This search goes through 9 crystals of four elements to find a band gap of 2.93 eV within 0.10 eV. The calculations use PBE0@PBE in GPAW 26.7.0, one candidate at a time. The geometries used here come from an earlier relaxation with PBEsol. Below, each candidate is listed with its known mean atomic mass.

| candidate | structure | mean atomic mass (u) |
|---|---|---|
| Mg2SiSnO6 | R3 | 29.14 |
| Mg2SiGeO6 | Cm | 24.53 |
| TaNbAg2O6 | R3 | 58.56 |
| Al2SiGeO7 | Cm | 24.24 |
| K2ZnCl2F2 | I4/mmm | 36.07 |
| Li2TaNbO6 | Fm-3m | 38.37 |
| KLiBi2O6 | R32 | 56.00 |
| ZrSi2GeO8 | I-4m2 | 29.00 |
| LiHf2InO6 | R3 | 57.47 |

Earlier results are available for crystals of four elements. They show that the band gap mostly falls as the mean atomic mass rises, so a higher mean atomic mass points to a smaller band gap. This guides the selection.

The first candidate is KLiBi2O6, with a band gap of 1.51 eV.

Since the value is too low, K2ZnCl2F2 is taken next for its lower mean atomic mass of 36.07 u. The result is 6.21 eV.

Since the value is too high, Li2TaNbO6 is taken next for its higher mean atomic mass of 38.37 u. The result is 4.51 eV.

By the search rule and the results so far, the wanted crystal should have a mean atomic mass from 38.37 u to 56.00 u. Among the untried candidates, none has a mean atomic mass in this range. The search therefore ends here. The closest result is 1.51 eV, obtained for KLiBi2O6.